The volume per atom of Al2SbAs (P3m1) should come to 25.654 Å³ (tolerance 0.020 Å³). The strain along [1-100] under uniaxial stress is varied, and each setting is calculated with LDA in VASP 6.6.1. We can set up runs at -1, 0, +1 and +2 % and at no other setting.

Starting at 0 %, the calculation gives 25.531 Å³.
So far the value is too low. Known from physics: stretching a crystal usually gives it more volume. Next run uses +1 % and gives 25.658 Å³.
Close enough to 25.654 Å³. Stopped after two runs.